For Lu2Ge2O5 (P-3m1), the goal is an effective hole mass of 1.541 mₑ, with a tolerance of 0.010 mₑ. The setting to vary is the pressure, and each run is a PBE calculation in Quantum ESPRESSO 7.5. The available runs cover 0, 2, 4 and 8 GPa and nothing in between.

The first run, at 0 GPa, gives 1.684 mₑ.

The search began at one boundary of the settings, where the value proved too high. Moving to the only side left, it tries 2 GPa and finds 1.600 mₑ.

Treating the change between the last two runs as linear, we expect the target near 3.4 GPa. The run at 4 GPa, the nearest available, gives 1.542 mₑ.

This result falls inside the tolerance, and the search stops here.